### Minimum direct gap across crystals that contain chlorine: search for a target value

Among 9 crystals that contain chlorine, I searched for one whose minimum direct gap is 4.8 eV to within 0.2 eV. Each candidate was calculated separately with r2SCAN+D3(BJ) in VASP. Structural relaxation was done separately, with r2SCAN, before these runs.

The candidates and their known mean atomic mass are as follows.

```
candidate      structure  mean atomic mass (u)
Li2HCl              R-3m                    13
NaAsNCl              R3m                    37
CsTlICl             P4mm                   125
Hg2Ge2N3Cl3           R3                    69
CaCl2               Pnnm                    37
CuCl         zinc blende                    49
KClO3             P2_1/m                    25
Cd2Ge2N3Cl3           R3                    52
Na3BrCl2          I4/mmm                    37
```

For crystals that contain chlorine, earlier results show that a higher mean atomic mass mostly goes with a smaller minimum direct gap, and I choose the next candidate on that basis.

I began with CsTlICl, whose minimum direct gap I calculated as 3.1 eV. To bring the value up, I picked Hg2Ge2N3Cl3, with a lower mean atomic mass (69 u), and got 0.6 eV. For Hg2Ge2N3Cl3 the value moved the wrong way, so the mean atomic mass is only a rough guide. The search continued. Since the value falls short of the target, I took Li2HCl, whose mean atomic mass is lower at 13 u. The result was 4.7 eV. This is the crystal the search was meant to find, and no further candidates need checking.